Calculations with HSE06 in VASP are used to find which of 14 crystals of four elements has a band gap of 1.34 eV, within 0.20 eV. They are made for one candidate at a time. Before these calculations were made, the structures were relaxed with PBEsol, a different method.

The following table lists the known mean atomic mass of every candidate.

| candidate | mean atomic mass (u) |
|---|---|
| YAlGaN3 (Cm) | 38 |
| Al2GaBi2P (Imm2) | 95 |
| LaYH6O6 (P-6) | 24 |
| AlIn2Sb2N (P3m1) | 86 |
| Cs2NaScCl6 (Fm-3m) | 55 |
| ZnCdGe4O10 (Amm2) | 39 |
| Mg2ZnCdO4 (Cm) | 36 |
| BaCaPI (Pmm2) | 84 |
| Ge3Sn2Te4Se (Cm) | 104 |
| Ti2GePbO6 (P4/mmm) | 47 |
| Zn2SiGeN4 (Pc) | 36 |
| YScAlN3 (P2/c) | 34 |
| AgH2ClO (Cmcm) | 32 |
| La3YAl4O12 (Im-3m) | 40 |

The choice is guided by what earlier results show for crystals of four elements: a higher mean atomic mass usually comes with a smaller band gap.

The first candidate is YAlGaN3, whose band gap comes out as 3.59 eV. Too high. Following the rule of thumb, we choose Cs2NaScCl6, whose mean atomic mass of 55 u is higher, and find 5.65 eV. Contrary to the rule of thumb, Cs2NaScCl6 lies further from the target. Evidently the mean atomic mass is not the whole story, and we continue. To bring the value down, we move to a higher mean atomic mass and take Ge3Sn2Te4Se, at 104 u. The calculation gives 0.32 eV. A straight line through the last two results puts the target at a mean atomic mass of about 95 u. Of the remaining candidates, Al2GaBi2P comes nearest, at 95 u, and it gives 0.20 eV. With Al2GaBi2P the value moved the wrong way. The mean atomic mass guides the search, but it does not decide everything, and we carry on. To bring the value up, we move to a lower mean atomic mass and take BaCaPI, at 84 u. The calculation gives 1.26 eV. This crystal satisfies the search, which ends here after five runs.